## Screening of crystals of space group P6_3/mmc for a target degree of spin polarisation near the Fermi level

The question addressed is which of 14 crystals of space group P6_3/mmc has a degree of spin polarisation near the Fermi level of 26 %, within 3 %. The degree of spin polarisation near the Fermi level is calculated one candidate at a time with PBE in VASP 6.6.1. Below, the candidates are listed together with their volume per atom, known from earlier calculations.

\begin{tabular}{lr}
\hline
candidate & volume per atom (Å³) \\
\hline
Ti2Ag & 17.6 \\
CrSi & 17.4 \\
PrAuPb & 26.8 \\
MnPtGe & 15.2 \\
MnZn3 & 14.1 \\
Ru2Si & 13.4 \\
CsTiBr3 & 33.2 \\
V3Ga & 13.9 \\
FeGe & 17.7 \\
MnInPt & 17.5 \\
GaRu3 & 14.0 \\
InCoNi & 14.1 \\
PrAuSn & 26.1 \\
GdMnPb & 23.9 \\
\hline
\end{tabular}

The selection is guided by a trend seen in earlier results for crystals of space group P6_3/mmc: where the volume per atom is larger, the degree of spin polarisation near the Fermi level is mostly higher as well. A first calculation was made for CsTiBr3, giving 83 %. That is too high, so the next candidate should have a smaller volume per atom: FeGe, with a volume per atom of 17.7 Å³. It gives 58 %. Since the result was too high, Ru2Si was chosen next for its smaller volume per atom of 13.4 Å³. A value of 14 % was obtained. The value is too low. The search moves to a larger volume per atom. For MnPtGe, with 15.2 Å³, the result is 28 %. The result matches the target, 26 %, and this crystal is accepted. The search is completed after four runs.